### A screen of crystals that contain oxygen for a chosen density

Among 14 crystals that contain oxygen, the workflow searches for one with a density of 8.3 g/cm³ within 0.2 g/cm³. The density is obtained from SCAN calculations in VASP, one candidate at a time. Each candidate's mean atomic mass is already known. The table below lists these values.

\begin{tabular}{lrr}
\hline
candidate & structure & mean atomic mass (u) \\
\hline
MgAl2O4 & spinel & 20.32 \\
PdO & P4\_2/mmc & 61.21 \\
TiWO5 & I4mm & 44.53 \\
SiO2 & I4\_1/amd & 20.03 \\
SrZrAl2O6 & P4/mmm & 32.88 \\
BaZrSeO2 & P4/mmm & 67.90 \\
Si2SnPbO8 & Cmmm & 42.51 \\
Sr2CaO3 & P-3m1 & 43.89 \\
BaHfP2O8 & P-3m1 & 42.15 \\
LaLuAl2O6 & P-3m1 & 46.38 \\
KGaSiO4 & P6\_3 & 28.70 \\
V2MoO8 & Cmm2 & 29.62 \\
WO3 & P6/mmm & 57.96 \\
LaLuTa2O8 & P2 & 66.98 \\
\hline
\end{tabular}

Among crystals that contain oxygen, a higher mean atomic mass has mostly gone with a higher density in earlier results. This trend guides the choice of candidates.

Starting with BaHfP2O8, the calculated density is 4.7 g/cm³.

Since the value is too low, a candidate with a higher mean atomic mass is chosen next. This is LaLuTa2O8, whose mean atomic mass is 66.98 u, and its result is 8.7 g/cm³.

From the last two points, a straight line predicts a mean atomic mass of roughly 64.50 u. The nearest remaining crystal is PdO, with 61.21 u. It yields 8.2 g/cm³.

With this result inside the tolerance, the crystal is identified, and the workflow stops after three runs.